We now ask at which shear strain between [110] and [001] the Fermi velocity of Rh (fcc) reaches 5.941 ×10⁵ m/s, to within 0.020 ×10⁵ m/s, and we answer this with calculations using vdW-DF-C09 in SIESTA 5.4.2. We should keep in mind that runs are possible only at 0, +2.25, +4.5 and +6.75 %.

The search opens with a run at +4.5 %, which gives 5.998 ×10⁵ m/s. That lies above the target. With only one run we do not yet know which way to move, so we add a run at +6.75 %, which yields 5.876 ×10⁵ m/s. Between the neighbouring settings +4.5 % and +6.75 % the result passes through the target of 5.941 ×10⁵ m/s, but neither of them lands within the tolerance. The best we can offer is +4.5 %, at 5.998 ×10⁵ m/s. A straight line through the two results suggests that the target corresponds to roughly +5.6 %.